## Tuning the band gap of Sc3In2N5 (I4/mmm) by biaxial strain in the (001) plane

Goal: find the biaxial strain in the (001) plane at which the band gap of Sc3In2N5 (I4/mmm) reaches 0.60 eV, within 0.01 eV. Calculated with RPBE in SIESTA. Geometry came from an earlier relaxation with PBEsol, not with the method used here. We can compute at 0, +1, +2 and +3 % and at no other settings.

First run at 0 %: 0.51 eV.

The value from the first run was too low. That run was already at an end of the available settings. So the search moves to the one side left. Next is +2 %, with 0.60 eV.

This is within the tolerance of the target. The search ends.